Question: which of 15 crystals of the NiAs type has a density of 4.901 g/cm³, within 0.400 g/cm³? The density is calculated with r2SCAN+SOC in the unnamed code, one candidate at a time. The mean atomic mass of each candidate is already known:

| candidate | mean atomic mass (u) |
|---|---|
| MgTe | 75.95 |
| TaN | 97.48 |
| NbCu | 78.23 |
| NiBi | 133.84 |
| IrPb | 199.71 |
| NbRh | 97.91 |
| NbPt | 143.99 |
| NbS | 62.48 |
| ZnTe | 96.49 |
| AuSn | 157.84 |
| AuSi | 112.53 |
| AuBi | 202.97 |
| ZrSe | 85.10 |
| BaO | 76.66 |
| AuPb | 202.08 |

Since a higher mean atomic mass has mostly meant a higher density for crystals of the NiAs type in earlier results, the next candidate is picked by its mean atomic mass. First up is NbRh, at 9.145 g/cm³. This is too high. The next candidate should have a lower mean atomic mass. MgTe, at 75.95 u, gives 4.789 g/cm³. With this result the search has found its crystal, after two runs.